On the choice of biaxial strain in the (0001) plane for a specified band gap in LiGaS2 (P-3m1)

The question is at which biaxial strain in the (0001) plane the band gap of LiGaS2 (P-3m1) reaches 1.325 eV, within 0.020 eV. It is answered by calculations with PBE in Elk. All calculations use structures relaxed beforehand with PBEsol. At settings other than -3, -1.5, 0, +1.5 and +3 %, no runs could be done.

The calculation at -3 % serves as a starting point and gives 1.254 eV. The first run was made at one end of the available range of settings, and its value was too low. Only settings on one side therefore remain, and the next run, at 0 %, gives 1.478 eV. A straight line fitted through the two latest points meets the target near -2.0 %. The closest setting available, -1.5 %, yields 1.375 eV. The search ends without a setting that satisfies the tolerance. The results for -3 % and -1.5 %, which are neighbours in the available range, enclose the target of 1.325 eV. The closer one belongs to -1.5 % and equals 1.375 eV. The linear estimate for the target is -2.1 %.